Out of 11 point defects in crystals that contain aluminium, we want one whose substitution energy comes to 3.465 eV, with a tolerance of 0.100 eV. The substitution energy is computed with PBE in VASP, one candidate after another. The table below lists the distance to the site's neighbours of each candidate, taken from earlier calculations.

| candidate | crystal structure | defect | mean distance to neighbours (Å) |
|---|---|---|---|
| Al3GaAsP3 | Pmm2 | Sn-doped, cell of 32 atoms | 2.571 |
| Al3Ga3AsP5 | Cm | Zn-doped, cell of 24 atoms | 2.409 |
| Al3Pd2 | P-3m1 | Ni-doped, cell of 30 atoms | 2.644 |
| Sc2AlInN4 | C2/m | Zn-doped, cell of 32 atoms | 2.290 |
| Al2Ga2InSb5 | R3m | Sn-doped, cell of 40 atoms | 2.670 |
| Al2O3 | R3m | Si-doped, cell of 35 atoms | 1.758 |
| Al3GaSb2As2 | Fmm2 | Ge-doped, cell of 32 atoms | 2.652 |
| ZnAl | R-3m | In-doped, cell of 32 atoms | 2.933 |
| Sc2AlN3 | Immm | Sn-doped, cell of 30 atoms | 2.218 |
| Al4As3P | P-43m | Zn-doped, cell of 32 atoms | 2.455 |
| LaAl2Ge2 | P-3m1 | Lu-doped, cell of 30 atoms | 3.027 |

For point defects in crystals that contain aluminium, earlier results suggest that the distance to the site's neighbours and the substitution energy move in opposite directions: a larger distance to the site's neighbours mostly means a lower substitution energy. The choice of candidate follows this rule.

We start with Ni-doped Al3Pd2, which gives 0.514 eV.

The value is below the target, so we go to a smaller distance to the site's neighbours. Sn-doped Sc2AlN3, with 2.218 Å, gives 5.213 eV.

Fitting a straight line to the last two results gives a distance to the site's neighbours of about 2.376 Å. The best match left is Zn-doped Al3Ga3AsP5 (2.409 Å), which comes out at 1.239 eV.

A straight line through the last two results puts the target at a distance to the site's neighbours of about 2.302 Å. Among the remaining candidates, Zn-doped Sc2AlInN4 comes nearest (2.290 Å), and it gives 3.444 eV.

That matches the target within the tolerance, and the search ends with this crystal.